We searched 11 crystals that contain phosphorus for a maximum zone-centre phonon frequency without LO shift of 858.99 cm⁻¹ (tolerance 20.00 cm⁻¹), calculating one candidate after another with SevenNet-0 in SevenNet 0.13.0. Previous calculations provide the mean nearest-neighbour distance for every candidate, listed below.

```
candidate      structure  mean nearest-neighbour distance (Å)
NaLiP2F12           R-3m                                1.703
TaNbP2             P-3m1                                2.526
Al5AsP2N2            R3m                                2.118
MgRuBiP              R3m                                2.513
AlBiAsP             P3m1                                2.549
In3Sb2P             Imm2                                2.690
K3PBr6             Fm-3m                                2.902
AlP          zinc blende                                2.383
FePI              Pmn2_1                                2.396
Ga2In3As2P3          R3m                                2.528
Tl3PBr6            Fm-3m                                2.884
```

Earlier results for crystals that contain phosphorus suggest that the maximum zone-centre phonon frequency without LO shift is mostly lower where the mean nearest-neighbour distance is larger, and the search uses this as a guide.

Starting with AlBiAsP, we obtain 387.20 cm⁻¹.

That is too low, so next is a crystal with a smaller mean nearest-neighbour distance: NaLiP2F12, at 1.703 Å. It gives 853.55 cm⁻¹.

So this is the one, and the search is complete after two runs.